**Finding the share of Se replaced by S for a target electron affinity in BiSbTeSe2 (single layer)**

The goal is the share of Se replaced by S at which BiSbTeSe2 (single layer) has an electron affinity of 4.93 eV, to within 0.01 eV. Runs use WC in SIESTA 5.4.2. All calculations start from structures relaxed with PBEsol. Runs are only possible at the settings 0, 50, 75 and 100 %.

At 75 %, the calculation gives 4.89 eV. That is too low, and one run does not show which way to go, so a second run is made at 0 %. It gives 4.80 eV.

The last step went the wrong way, so the next run is at 100 %, on the other side. It gives 4.93 eV. This matches the target of 4.93 eV within tolerance. The search stops after three runs.